Finding the pressure that gives SrCeCuO4 (I4mm) a chosen volume per atom

Let us ask at what pressure the volume per atom of SrCeCuO4 (I4mm) equals 12.300 Å³, allowing a tolerance of 0.060 Å³. The answer comes from calculations with SevenNet-0, made in SevenNet. Calculations are available only at the following settings: 0, 5, 10 and 15 GPa.

At 0 GPa, the starting point, the result is 13.227 Å³. It helps here to recall that pressure lowers the volume per atom. The value obtained so far is too high, so the next run uses 5 GPa, on the side this indicates, and yields 12.689 Å³. A linear estimate from the last two runs places the target near 8.6 GPa. We take the nearest available setting, 10 GPa, and obtain 12.273 Å³. The result meets the target of 12.300 Å³ within the tolerance, which ends the search after three runs.

All runs discussed so far are collected in the following table, in the order in which they were carried out.

```
pressure (GPa)	volume per atom (Å³)
0	13.227
5	12.689
10	12.273
```